We ask at which biaxial strain in the (110) plane the in-plane stress of ZnGeP2 (I-42d) reaches 1.3 GPa, within 0.2 GPa. We answer this with HSEsol+SOC calculations in the unnamed code. Calculations are available only at -1, -0.5, +0.5 and +1 %.

The first run, at +1 %, gives 1.9 GPa. The current result is too high. It is known that more stretching needs more tensile stress. This points to -0.5 %, which yields -1.0 GPa. A linear estimate from the last two runs points to about +0.69 %. We run the closest available setting, +0.5 %. This yields 1.0 GPa. The closest result, 1.0 GPa, comes from +0.5 %. It still lies outside the tolerance. The target of 1.3 GPa lies between the results of the neighbouring settings +0.5 % and +1 %. A linear interpolation between them gives about +0.67 %. No setting therefore satisfies the target.